## Target band gap among crystals that contain gallium

Target: a band gap of 1.67 eV ± 0.07 eV, sought among 8 crystals that contain gallium. Each candidate is a separate RPBE calculation in Quantum ESPRESSO. The calculations use structures previously relaxed with a different method, PBEsol.

For reference, the mean atomic mass of every candidate is given below.

```
candidate	mean atomic mass (u)
Ga2AsP (R3m)	61.3
ScGa2InN4 (P1)	44.4
AlGa3Sb4 (P-4m2)	90.4
AlGa3P4 (P-4m2)	45.0
GaInSb2 (R3m)	107.0
Ga4SiPb (R3m)	85.7
GaInAsN (Pmc2_1)	68.4
GaInN2 (Cm)	53.1
```

Among crystals that contain gallium, a higher mean atomic mass has mostly gone with a smaller band gap in earlier results. The search used this as a guide.

GaInSb2 is calculated first and gives 0.00 eV. To bring the value up, a candidate with a lower mean atomic mass is needed. GaInN2, whose mean atomic mass is 53.1 u, gives 0.59 eV. As the result falls short of the target, the next candidate has a lower mean atomic mass. ScGa2InN4 (44.4 u) yields 1.81 eV. On a linear estimate the target corresponds to a mean atomic mass of about 45.4 u. Among those left, AlGa3P4 lies closest with 45.0 u. Its result is 1.70 eV. As this is close enough to the target of 1.67 eV, no further crystals were examined.